We look for the biaxial strain in the (110) plane that brings the band gap of ScVO4 (I4_1/amd) to 2.936 eV (tolerance 0.010 eV), calculating with r2SCAN in VASP. Keep in mind that runs are restricted to -3, -1.5, 0, +1.5 and +3 %.

We start at 0 % and get 2.992 eV. The value is above the target. To see which way the setting acts, we try +3 % and get 2.883 eV. A linear estimate from the last two points puts the target near +1.5 %. We run the closest available setting, +1.5 %, and get 2.938 eV. This meets the target, and we stop.